Here's a search through 11 crystals that contain boron for an effective electron mass of 0.42 mₑ (tolerance 0.02 mₑ). Each effective electron mass is a PBEsol calculation in GPAW 26.7.0, done one candidate at a time. The structures themselves come from an earlier relaxation with PBE, not with the method used here. The table below lists the band gap of each candidate, as known from earlier calculations.

```json
[
  {"candidate": "InB2P3 (R3)", "band gap (eV)": 0.4},
  {"candidate": "ZrCdB2O6 (R-3)", "band gap (eV)": 3.7},
  {"candidate": "Al4GaInB2P8 (Pm)", "band gap (eV)": 0.6},
  {"candidate": "AgBS2 (I-42d)", "band gap (eV)": 1.9},
  {"candidate": "LiBS2 (I-42d)", "band gap (eV)": 2.3},
  {"candidate": "BaTiAlBO6 (R3)", "band gap (eV)": 3.8},
  {"candidate": "BaAl2B2O7 (R32)", "band gap (eV)": 4.6},
  {"candidate": "GaBSbAs (R3m)", "band gap (eV)": 0.6},
  {"candidate": "ZrHgB2O6 (R-3)", "band gap (eV)": 2.3},
  {"candidate": "GaBP2 (R3m)", "band gap (eV)": 0.4},
  {"candidate": "Al2BAs2P (Imm2)", "band gap (eV)": 0.5}
]
```

Looking at earlier results for crystals that contain boron, those with a larger band gap tend to have a larger effective electron mass. I used that to pick candidates.

The first candidate is InB2P3, and its effective electron mass comes out at 0.37 mₑ. That's below the target. Next is Al4GaInB2P8, whose band gap is larger at 0.6 eV, and it gives 0.35 mₑ. Al4GaInB2P8 went in the opposite direction to what the band gap suggested, so the band gap is only a rough guide. Since the result is below the target, I picked a crystal with a larger band gap, AgBS2 with 1.9 eV, and got 0.37 mₑ. Too low means going to a larger band gap. For LiBS2 (band gap 2.3 eV) the result is 0.42 mₑ. It's within the tolerance, so this is the one. Total: four runs.